At which biaxial strain in the (001) plane does the strain normal to the plane of NbBi (I4_1md) reach 0.989 %, within 0.200 %? Calculations with PBE in GPAW answer this. Runs are possible only at -1.6, -0.8, +0.8 and +1.6 %.

At +0.8 %, the first calculation gives -0.848 %. So far the value is too low. Given that a crystal that is stretched in a plane usually gets thinner across it, -0.8 % is run next and produces 0.913 %. With this result inside the tolerance, the search for 0.989 % is complete.